The aim is to find the share of Se replaced by S at which the longitudinal speed of sound of PbSe (rock salt) reaches 3.221 km/s within 0.020 km/s. Each run uses PBE in VASP 6.6.1. Only the settings 0, 25, 50, 75 and 100 % are available for calculation.

At 50 %, the first run yields 3.370 km/s. The value is too high. The direction is not yet known, so a further run is made at 0 %. It yields 3.219 km/s. This result matches the target of 3.221 km/s within the tolerance. The search ends here, after two runs.